Looking among 13 crystals of four elements for a volume per atom of 25.173 Å³ within 0.700 Å³. Volume per atom is calculated for one candidate at a time, with N12 in VASP.

Each candidate with its known mean atomic mass:

| candidate | structure | mean atomic mass (u) |
|---|---|---|
| Ca2LiRuO6 | I4/m | 28.4 |
| Cu2HgSbS4 | I-42m | 72.2 |
| NaCu2SbS4 | I-42m | 50.0 |
| In6Sb3PN2 | Cm | 92.8 |
| MgAu2GeSe4 | I-42m | 100.8 |
| Sr2LiRuO6 | I4/m | 37.9 |
| AlGaInSb3 | P3m1 | 96.1 |
| CuBC4N4 | P-43m | 17.8 |
| Li2MgGeSe4 | I-42m | 53.3 |
| ZrVMoN3 | Imm2 | 46.7 |
| TiZn2GeO6 | R3 | 34.7 |
| Mg2InAgSe4 | I-42m | 73.4 |
| MgAl2AgAu2 | P-3m1 | 96.7 |

Earlier results for crystals of four elements show that those with a higher mean atomic mass mostly have a larger volume per atom. This guides the choice. Beginning with MgAl2AgAu2, the result is 16.737 Å³. The result is too low, so MgAu2GeSe4 follows, its mean atomic mass higher at 100.8 u. Result 25.290 Å³. This crystal lies within tolerance of the target, and the search is complete.